The target is an ionisation energy of 4.015 eV, with a tolerance of 0.100 eV, and the candidates are 9 films with (010) faces that contain nitrogen. Their ionisation energy is calculated individually with optB88-vdW in CP2K 2026.2. The geometries on which these values rest were obtained by relaxation with PBEsol.

The following table lists the candidates together with their band gap, taken from earlier calculations.

```
candidate,crystal structure,film,band gap (eV)
K4TeC4S3N4(010),–,"13 Å, Te at the surface",3.55
Sc2AlIn2N5(010),Imm2,9.1 Å,1.11
AlBN2(010),Cm,6.8 Å,1.87
Y2Sc3N5(010),Immm,9.3 Å,0.18
K4SeC4S3N4(010),–,"13 Å, Se at the surface",3.98
YSc3InN5(010),Imm2,6.9 Å,0.76
Y4InN5(010),Immm,4.8 Å,1.25
KCSN(010),–,"13 Å, S at the surface",4.10
K4C4S3N4O(010),–,"13 Å, O at the surface",4.18
```

Within films with (010) faces that contain nitrogen, those with a larger band gap have in earlier results mostly shown a higher ionisation energy. The next candidate is chosen with this in mind.

Sc2AlIn2N5(010) is calculated first and gives 4.476 eV. Since the value is too high, the search moves to a smaller band gap and takes Y2Sc3N5(010) (0.18 eV), which yields 3.587 eV. A straight line through the last two results places the target at a band gap of about 0.63 eV. Of the remaining candidates, YSc3InN5(010) comes nearest (0.76 eV), and it gives 3.998 eV. The crystal thus meets the target of 4.015 eV, and no further candidate is examined.